For Bi2Te2S (R3m), the band gap depends on the pressure. Runs with PBE+D3(BJ) in GPAW 26.7.0 are used to find where it equals 0.457 eV, within 0.006 eV. Runs are possible at 0, 1.5, 3 and 4.5 GPa and at no other setting.

The search starts at 0 GPa, where the value is 0.567 eV. The opening run sat at one end of the range of settings. Its value is too high. This leaves only the settings on one side. The search continues with 1.5 GPa, which yields 0.490 eV. The last step went the right way but not far enough. The next run, further on at 3 GPa, gives 0.455 eV. With this result the target is met within the tolerance. In total the search took three runs. The exact target of 0.457 eV would lie at roughly 2.91 GPa, by interpolation between the runs.